## Searching crystals that contain manganese for a target elastic constant C13

This entry identifies which of 12 crystals that contain manganese has an elastic constant C13 of 105 GPa, within 4 GPa. It calculates the elastic constant C13 for one candidate at a time with SevenNet-l3i5 in SevenNet. Earlier calculations provide the volume per atom of every candidate. The table shows these values.

```
candidate    structure  volume per atom (Å³)
MnCoRu2Ge2        P3m1                13.221
Mn3Ni3GeP2         P-6                11.866
Mg2Mn2Te3Se       P3m1                24.765
Ca3MnO4         P4/mmm                13.485
Mn2Co4HgGe        R-3m                12.534
Mn2Ni4HgGe        R-3m                12.959
Mn3GaCo3Pb        P4mm                13.261
Mg2MnZnO4         P4mm                10.236
MnCrS2          P4/mmm                16.155
HfMnO3             R3c                12.345
Na2MnZnO4        P-6m2                13.329
MnFeNi3Pt3        P4mm                13.209
```

For crystals that contain manganese, earlier results link a larger volume per atom to a lower elastic constant C13 in most cases. The choice of the next candidate follows this trend. Mn2Co4HgGe comes first and gives 134 GPa. The result exceeds the target. The search moves to a larger volume per atom and takes Ca3MnO4 (13.485 Å³), which gives 67 GPa. A straight line through the last two results reaches the target at a volume per atom near 12.946 Å³. Nearest among those left is Mn2Ni4HgGe (12.959 Å³), with a result of 81 GPa. After three runs, the search stops with no crystal found. The results and the guiding rule give the wanted crystal a volume per atom between 12.534 Å³ and 12.959 Å³, yet none of the untried candidates lies there. Mn2Ni4HgGe comes closest, with 81 GPa.